# Finding a crystal with a wanted minimum direct gap among crystals that contain lead

We search 11 crystals that contain lead for a minimum direct gap of 1.2 eV, within 0.1 eV. Candidates are calculated one by one with PBE in ABINIT 10.8.3. The table below shows the mean nearest-neighbour distance of each candidate, as found in earlier calculations.

```
candidate          structure  mean nearest-neighbour distance (Å)
Cs2SnPbI6             P4/mmm                               3.4243
PbZrO3      cubic perovskite                               2.2684
CdPbTe2                 P3m1                               2.9394
CdPbS2                  P3m1                               2.6413
Cs2SnPbCl6            P4/mmm                               3.0607
Pb2ClF3                  R3m                               2.5638
Cs2SnPbBr6            P4/mmm                               3.2098
TiSnPb2O6               P4mm                               2.0609
CdPbSe2                 P3m1                               2.7567
BaZr2PbO6               Amm2                               2.1804
HfTiPb2O6             P4/mmm                               2.1592
```

A guide for crystals that contain lead: when the mean nearest-neighbour distance is larger, the minimum direct gap is mostly smaller. Earlier results show this.

The first calculation, for TiSnPb2O6, gives a minimum direct gap of 2.0 eV. That is too high. So we take a crystal with a larger mean nearest-neighbour distance: PbZrO3, at 2.2684 Å. It gives 2.4 eV. PbZrO3 breaks the rule, since its result moved away from the target. The mean nearest-neighbour distance alone does not decide. We continue. We need to come down, so we choose CdPbTe2, whose mean nearest-neighbour distance is larger, at 2.9394 Å. This gives 1.3 eV. The target was 1.2 eV, and this crystal meets it. We stop after three runs.